## Finding a given effective electron mass among crystals that contain cadmium

The question is which of 11 crystals that contain cadmium has an effective electron mass of 0.482 mₑ, within 0.010 mₑ. The effective electron mass is calculated with GLLB-SC in GPAW 26.7.0, one candidate at a time. The geometries come from a prior relaxation with PBEsol. Previous calculations provide the band gap for all candidates, as follows:

```
candidate,structure,band gap (eV)
MgCdGe2P4,I-4,2.353
Cd2HgF6,C2/c,4.692
ZnCd2HgS4,P-4m2,1.777
MgZnCd2S4,I-4,3.484
Cd3HgSeS3,Pm,1.310
Cd6TeSeS4,R3,1.798
Mg5Cd3S8,P-4,4.536
Be3CdSeS3,P3m1,3.638
MgZnCd2TeS3,P1,2.808
Mg2Cd2Te3Se,Fmm2,2.646
Cd2PI,P3m1,0.790
```

Among crystals that contain cadmium, a larger band gap has mostly gone with a larger effective electron mass in earlier results. That guided the choice here.

The search begins with MgZnCd2S4, whose effective electron mass is 0.228 mₑ.

Since the value is too low, the next choice is Cd2HgF6, whose band gap is larger at 4.692 eV. The result is 0.485 mₑ.

This is the crystal in question. The search is finished after two runs.